We search 12 crystals of three elements for one with a mean nearest-neighbour distance of 1.97 Å, within 0.02 Å. One candidate at a time is calculated with LDA+U in VASP 6.6.1. The mean atomic mass is known for all candidates and is given below.

```
candidate                  mean atomic mass (u)
BaPbO3 (cubic perovskite)                 78.51
Sc2Ti2S7 (C2/m)                           37.28
BaSnO3 (cubic perovskite)                 60.81
WSiO5 (I4mm)                              41.70
ZrTiO4 (I-4m2)                            33.85
WTeO6 (P4mm)                              50.93
SnSO (P4/nmm)                             55.59
Sc2Ti2Se7 (C2/m)                          67.13
MnNiF4 (Cmmm)                             31.60
BaMnO3 (P6_3/mmc)                         48.05
GaCuS2 (R-3m)                             49.35
PbTiO3 (cubic perovskite)                 60.61
```

The choice is guided by earlier results for crystals of three elements. In these, the crystals with a higher mean atomic mass mostly also have a larger mean nearest-neighbour distance.

Candidate 1 is BaPbO3, with a calculated mean nearest-neighbour distance of 2.32 Å. This is too high, so the next candidate should have a lower mean atomic mass. We take SnSO, whose mean atomic mass is 55.59 u. It gives 2.37 Å. For SnSO, the value went the wrong way, contrary to the rule of thumb. This shows that the mean atomic mass is not the only factor. We continue. To lower the result, we choose a lower mean atomic mass. The candidate MnNiF4 (31.60 u) gives 1.97 Å. The target is met by MnNiF4, with 1.97 Å.